At which pressure does TaS2 (R-3m) reach a reflectance at 589 nm of 39.05 %, within 0.20 %? We settle this with MGGAC calculations done in VASP. Before these calculations, the structures had already been relaxed with r2SCAN+D3(BJ). The available settings are 0, 2, 4 and 6 GPa, and any answer must come from this list.

A first run at 6 GPa yields 40.04 %. The first run already used the setting at the end of the range, and its value came out too high. Only settings on one side remain, so the next run used 2 GPa, which gave 37.96 %. A straight line through the last two runs reaches the target at about 4.1 GPa. The nearest setting available is 4 GPa, and it gives 38.99 %. This lies close enough to the target value of 39.05 %, so no further runs are needed.